The aim is to find the thickness of a hydrogen-capped film with (10-10) faces at which SiC (wurtzite) has an ionisation energy of 5.156 eV, to within 0.007 eV. The runs use r2SCAN in GPAW. Only the settings 5.3, 8, 10.7 and 13.3 Å are available, so the search is limited to these values.

At 13.3 Å, the first result is 5.106 eV.

The value from the first run, made at the extreme setting, is too low. With only one direction left, we take 10.7 Å next. The result is 5.123 eV.

We keep going in the same direction, to 8 Å, since the last step did not go far enough. The result is 5.159 eV.

That result is close enough to the target of 5.156 eV, and we stop after three runs.